This search asks which biaxial strain in the (0001) plane gives InBSbP (R3m) a minimum direct gap of 0.537 eV, to within 0.020 eV. Each step is a TPSS calculation in VASP 6.6.1. The structures come from an earlier relaxation with PBEsol. We can compute the crystal only at -1.5, 0, +1.5 and +3 %.

The first run, at 0 %, gives 0.674 eV. Too high. To find the direction, we add a run at −1.5 % and obtain 0.820 eV.

A straight line through the last two runs reaches the target at about +1.4 %. The nearest available setting is +1.5 %, and it gives 0.532 eV. This one is within the tolerance, and the search finishes.